To determine the biaxial strain in the (0001) plane at which SiSn3 (P3m1) attains a density of 5.323 g/cm³, within 0.010 g/cm³, a series of GFN1-xTB calculations was carried out in tblite 0.8.0. Only the settings -3, -2, -1 and 0 % can be examined, as the runs are restricted to these values.

The value obtained at 0 %, the starting point, is 5.174 g/cm³. It is known that stretching a crystal usually lowers its density. As the result so far was too low, the search continued with −1 %, yielding 5.219 g/cm³. According to a linear estimate from the last two runs, the target lies near −3.3 %. At −3 %, the nearest setting available, the calculation yields 5.351 g/cm³. The results at −3 % and −1 % bracket the target. A run at −2 %, which lies between them, gives 5.287 g/cm³. Between −3 % and −2 %, two adjacent settings among those available, the result passes through the target of 5.323 g/cm³ without either one falling within the tolerance. Of these, −3 % is closer, at 5.351 g/cm³, and linear interpolation suggests the target would be met at about −2.6 %.

The following table gathers all of the runs described above, arranged in the order in which they were made.

| strain (%) | density (g/cm³) |
|---|---|
| 0 | 5.174 |
| −1 | 5.219 |
| −3 | 5.351 |
| −2 | 5.287 |